Determination of the biaxial strain in the (001) plane at which MgZnO2 (P-4m2) attains a target in-plane stress

For MgZnO2 (P-4m2), the biaxial strain in the (001) plane giving an in-plane stress of −0.74 GPa, with a tolerance of 0.20 GPa, was searched for. The calculations were carried out at the PBE level using the unnamed plane-wave code. Calculations can be performed only at the following settings: -1.5, -0.75, +0.75 and +1.5 %.

The first run, at +1.5 %, gave 1.41 GPa. So far the result is too high. It is known that more stretching needs more tensile stress. Accordingly, −0.75 % is chosen as the next setting, and −0.78 GPa is obtained. The target of −0.74 GPa is thus met within the tolerance, and the search is ended after two runs. An exact value of −0.74 GPa would, by interpolation between the runs, correspond to about −0.709 %.